The aim is to find the biaxial strain in the (0001) plane at which Y2GeSb2Te7 (P3m1) has a mean nearest-neighbour distance of 2.994 Å, within 0.003 Å. Method: rev-vdW-DF2 in VASP 6.6.1. The search is limited to -3, -1.5, 0, +1.5 and +3 %, as runs at other settings are not possible.

A run at +3 % yields 3.038 Å. The current value is too high. It is known that stretching a crystal usually moves its atoms apart. This points to +1.5 %, and the run there gives 3.023 Å. A straight line through the last two runs reaches the target at about −1.4 %. The nearest available setting is −1.5 %, which gives 2.994 Å. The result lies within the tolerance, so no further run is needed.